### Net spin moment per atom across crystals that contain manganese: search for a target value

The task was to identify, among 12 crystals that contain manganese, a crystal with a net spin moment per atom of 2.562 μB ± 0.050 μB. I calculated candidates one by one using HSE06 in the unnamed code. The geometries come from a prior relaxation with PBEsol.

The density of states near the Fermi level of each candidate is known from earlier calculations and is listed below.

| candidate | structure | DOS within 0.2 eV of the Fermi level (states/eV per atom) |
|---|---|---|
| MnNiSi | P6_3/mmc | 0.263 |
| Mn4Co3Ni | P4/mmm | 0.502 |
| MnFe3 | Pmma | 0.362 |
| MnGe2 | I4/mcm | 0.309 |
| MnAlNiRh | Pmmm | 0.181 |
| MnPtGe | P6_3/mmc | 0.268 |
| MnInNiRh | Pmmm | 0.202 |
| MnAlCo2 | Heusler | 0.727 |
| Mn3Ge2Pb | P6/mmm | 0.496 |
| Mn3As | Pm-3n | 0.518 |
| MnCo2Si | Heusler | 0.203 |
| MnRuGe | P6_3/mmc | 0.304 |

To choose among the candidates, I rely on earlier results for crystals that contain manganese, which show that those with a higher density of states near the Fermi level mostly have a larger net spin moment per atom. I started with MnCo2Si and obtained 1.259 μB. To bring the value up, I picked Mn3As, with a higher density of states near the Fermi level (0.518 states/eV per atom), and got 2.556 μB. That matches the target of 2.562 μB within the tolerance, so this is the crystal I was after.